Adjustment of the thickness of a film with (100) faces to reach a chosen electron affinity for SiGeN2O (P2_1)

This workflow searches for the thickness of a film with (100) faces that brings the electron affinity of SiGeN2O (P2_1) to 3.99 eV (tolerance 0.02 eV). Each run is a PBE calculation in VASP. The workflow supports runs at the following settings only: 4.8, 9.7, 14.5 and 19.3 Å.

The search begins with a run at 14.5 Å. The result is 3.89 eV. Since the value is too low and one run gives no sense of direction, 4.8 Å is tried next. The result is 4.25 eV.

The runs at 4.8 Å and 14.5 Å fall on either side of the target. A run at 9.7 Å, which lies between them, yields 3.98 eV. That is within the tolerance of the target value, and no further runs are needed.